**Choosing the biaxial strain in the (0001) plane at which SrMg2N2 (P-3m1) attains a required volume per atom**

At which biaxial strain in the (0001) plane does the volume per atom of SrMg2N2 (P-3m1) reach 14.416 Å³, to within 0.020 Å³? Calculations with PBEsol in VASP 6.6.1 are used to find out. Only the settings -0.8, 0, +0.8 and +1.6 % are available for calculation.

The first run, at +1.6 %, gives 14.582 Å³.

The value so far is too high. Since stretching a crystal usually gives it more volume, the next setting to try is +0.8 %, which gives 14.418 Å³.

The value lies inside the tolerance, so the search finishes with two runs.